The question is this. At what share of Ge replaced by Sn does the mean nearest-neighbour distance of SiGe3O8 (C2/m) reach 1.91 Å, within 0.01 Å? We answer it with PBEsol+D3 calculations in SIESTA 5.4.2. We can only run the calculations at 0, 33.3, 66.7 and 100 %.

Run one, at 33.3 %, returns 1.85 Å. The result lies below the target, and one run gives no direction. So we also run at 66.7 %, which gives 1.86 Å. That step went the right way but not far enough. We go further, to 100 %. This gives 1.91 Å. This meets the target of 1.91 Å. We stop here.